Setting the band gap of Cs3LuBr6 (Fm-3m) by means of pressure

Runs with RPBE in SIESTA are used to find the pressure at which Cs3LuBr6 (Fm-3m) reaches a band gap of 4.594 eV. A deviation of up to 0.009 eV is accepted. Atomic positions and cells were relaxed beforehand with r2SCAN. Calculations are available only at 0, 0.5, 1 and 1.5 GPa.

The starting point is 0 GPa. There the value is 4.466 eV. A value that is too low came from the first run. That run used a setting at the end of the range. The remaining candidates all lie on one side. 0.5 GPa comes next. The result is 4.537 eV. By a straight line through the last two results, the target lies at about 0.90 GPa. Of the available settings, 1 GPa is nearest. It yields 4.598 eV. The result matches the target of 4.594 eV within the tolerance. No further run is needed.